# Pressure of Be2C (Fm-3m) as a function of isotropic strain

The aim is to establish the isotropic strain for which the pressure of Be2C (Fm-3m) lies within 1.0 GPa of 2.5 GPa. To this end, runs at several settings were made with PBE in the unnamed plane-wave code. The available settings are restricted to -3, -2.5, -2, -1, -0.5, +0.5, +2 and +2.5 %, and no intermediate values can be computed.

The first run, at +2 %, gives −10.8 GPa. The next run uses −0.5 % and gives 3.1 GPa. This setting was chosen because the value so far was too low, and compressing the lattice raises the pressure. It agrees with the target of 2.5 GPa within the tolerance, which concludes the search. Exactly 2.5 GPa would, on interpolation between the runs, correspond to a setting of about −0.392 %.